This report tracks a search among 13 crystals that contain titanium for a formation energy of -0.844 eV/atom within 0.100 eV/atom, using SevenNet-l3i5 in SevenNet, one candidate per run.

For each candidate, the mean nearest-neighbour distance from earlier calculations is listed below.

```
candidate,mean nearest-neighbour distance (Å)
ZrTiPb2O6 (R3m),2.0725
BaTiSe3 (Amm2),2.6678
Hf5TiN6 (P-3m1),2.2423
HfTiN (P-42_1m),2.1107
TiPt3 (Cu3Au type),2.7940
Zr2TiO6 (I4/mmm),2.1768
MgTiInC (P-6m2),2.4083
TiAlCo8W2 (P3m1),2.4369
Sc2TiBiO6 (R3),2.0594
Sr2HfTiO6 (P4mm),2.1027
TiTaC2 (P4/mmm),2.1981
TiNbSi4 (F222),2.5693
TiSi3O8 (R3m),1.6358
```

For crystals that contain titanium, earlier results link a larger mean nearest-neighbour distance mostly to a higher formation energy. The next candidate is chosen accordingly.

The first calculation, for TiSi3O8, gives -2.825 eV/atom. Since the value is too low, we pick TiTaC2, whose mean nearest-neighbour distance is larger at 2.1981 Å. The result is -0.834 eV/atom. This crystal fits the target within tolerance, so the search stops here.